**A crystal with a set lattice thermal conductivity at 300 K, chosen from crystals of space group I-4**

This section searches 10 crystals of space group I-4 for one whose lattice thermal conductivity at 300 K is 35.90 W/(m K), within 2.00 W/(m K). Each candidate is calculated in turn with PET-OMat-S in UPET. The following table lists the Debye temperature of each candidate, taken from earlier calculations.

| candidate | elastic Debye temperature (K) |
|---|---|
| GaCuHg2Te4 | 169.4 |
| GaCuHg2S4 | 235.0 |
| BAsO4 | 508.0 |
| BPO4 | 739.0 |
| LiPbBO4 | 354.0 |
| Sc2AlGaN4 | 566.3 |
| GaCuHg2Se4 | 190.8 |
| Zn2GeSnAs4 | 284.1 |
| Al2GaBN4 | 921.8 |
| ScAl2GaN4 | 654.4 |

The search is guided by earlier results for crystals of space group I-4, in which those with a higher Debye temperature mostly also have a higher lattice thermal conductivity at 300 K.

The first candidate is Zn2GeSnAs4, and its lattice thermal conductivity at 300 K comes out as 11.34 W/(m K). With the value too low, a candidate with a higher Debye temperature follows. Sc2AlGaN4, whose Debye temperature is 566.3 K, gives 37.23 W/(m K). This crystal is the one that was looked for, and the search ends after two runs.